Here's a search for the strain along [0001] under uniaxial stress at which Y2ScAlO6 (R-3) has a band gap of 4.59 eV (tolerance 0.02 eV). All runs are TPSS, done in VASP 6.6.1. For the geometries, I used structures that had already been relaxed with PBEsol, a different method. Keep in mind that runs are only possible at -1.6, -0.8, 0, +0.8 and +1.6 %, so the answer has to be one of those settings.

First run: +0.8 %, giving 4.68 eV. The value is above the target, but a single run doesn't show the direction. A second run at 0 % gives 4.60 eV. This one is inside the tolerance, which ends the search.